# Which of the antimony-doped crystals has the wanted substitution energy: work so far

Among 12 antimony-doped crystals, we want one with a substitution energy of 3.24 eV, accepting a deviation of up to 0.10 eV. The candidates are run one by one with rev-vdW-DF2 in VASP 6.6.1.

Earlier calculations already give the change in volume per atom for every candidate. These values are collected here.

```
candidate	crystal structure	defect	change in volume (%)
Ga2TeSe	P6_3mc	Sb-doped, +0.8% biaxial strain in the (0001) plane, cell of 32 atoms	-0.6
PbHClO	Pnma	Sb-doped, cell of 32 atoms	0.4
TiMoTeS3	P3m1	Sb-doped, cell of 24 atoms	2.0
NbMoTe2Se2	P-6m2	Sb-doped, cell of 24 atoms	3.6
Si2Ge5Sn	P3m1	Sb-doped, cell of 32 atoms	0.4
W2Te3Se	P3m1	Sb-doped, cell of 24 atoms	-0.7
WMoTe3S	P-3m1	Sb-doped, cell of 36 atoms	-0.4
TiPbSe2S2	P3m1	Sb-doped, cell of 24 atoms	-0.1
NbWTe4	P-6m2	Sb-doped, cell of 24 atoms	4.7
NbWMo2S8	Pmm2	Sb-doped, cell of 24 atoms	4.4
NbSnSe2S2	P3m1	Sb-doped, cell of 24 atoms	3.9
Sn2SeS3	P3m1	Sb-doped, cell of 24 atoms	0.1
```

For antimony-doped crystals, previous results suggest that the change in volume per atom and the substitution energy tend to rise together: a larger change in volume per atom mostly means a higher substitution energy. The search makes use of this.

We started with Sb-doped PbHClO, which gives 1.91 eV.

The target lies higher, so we went to a crystal with a larger change in volume per atom: Sb-doped NbMoTe2Se2, at 3.6 %, which gives 3.27 eV.

That matches the target of 3.24 eV within the tolerance, and the search ends after two runs.